Which of 11 crystals of three elements has an effective hole mass of 0.402 mₑ, within 0.070 mₑ? The effective hole mass is calculated for one candidate at a time, with WC in GPAW 26.7.0. The following table shows the minimum direct gap for each candidate, taken from earlier calculations.

| candidate | structure | minimum direct gap (eV) |
|---|---|---|
| SrAg2S2 | P-3m1 | 0.695 |
| Li3BrO | Pm-3m | 4.284 |
| NbRhSi | half-Heusler | 0.775 |
| TiSiO4 | Cmmm | 1.087 |
| TiSi5N8 | F-43m | 3.174 |
| KSnAs | P6_3mc | 0.463 |
| SiGeO4 | P6_3 | 4.277 |
| AlPO4 | I-4 | 5.827 |
| ZnBeS2 | P3m1 | 3.124 |
| LiInO2 | I4_1/amd | 2.572 |
| HfNiGe | half-Heusler | 1.217 |

In crystals of three elements, the minimum direct gap and the effective hole mass mostly rise together, as earlier results show. Those with a larger minimum direct gap thus tend to have a larger effective hole mass. This guided the search.

The search starts with LiInO2. The result is 1.014 mₑ. This lies above the target. A smaller minimum direct gap is needed. HfNiGe has 1.217 eV and gives 0.532 mₑ. A straight line through the two latest results points to a minimum direct gap near 0.852 eV. NbRhSi has a minimum direct gap of 0.775 eV, the closest among those left. The result is 0.396 mₑ. This crystal is the one sought. The search needed three runs in total.